This search looks for the biaxial strain in the (110) plane at which the density of Al2CdS4 (I-4) comes to 3.21 g/cm³, within 0.01 g/cm³, using PBEsol in VASP. The search is limited to the settings -1.2, 0, +1.2 and +2.4 %.

Starting at +1.2 %, the calculation gives 3.11 g/cm³.

Because stretching a crystal usually lowers its density, a result that is too low points to 0 % as the next setting. That run gives 3.16 g/cm³.

A straight line through the two latest results meets the target near -1.2 %, so the next run uses -1.2 % and returns 3.21 g/cm³.

This value falls within the tolerance, and the search concludes.